Which of 9 crystals of two elements has a maximum zone-centre phonon frequency without LO shift of 314.4 cm⁻¹, within 10.0 cm⁻¹? The maximum zone-centre phonon frequency without LO shift is calculated with PW91 in GPAW, one candidate at a time. Earlier calculations provide the following bulk modulus for the candidates.

```
candidate    structure  bulk modulus (GPa)
InN           wurtzite                 125
CdTe          wurtzite                  36
BN            wurtzite                 375
CdO        zinc blende                  96
ZnO        zinc blende                 132
GaP        zinc blende                  79
CdSe          wurtzite                  46
GaSb       zinc blende                  46
NiSi2         fluorite                 143
```

The choice is guided by earlier results for crystals of two elements. In these, a higher bulk modulus mostly accompanies a higher maximum zone-centre phonon frequency without LO shift. The search starts with CdSe, which gives 175.3 cm⁻¹. The value lies below the target. Next comes CdO, which has a higher bulk modulus, namely 96 GPa, and gives 316.2 cm⁻¹. The target was 314.4 cm⁻¹. This crystal meets it within the tolerance, so the search stops here.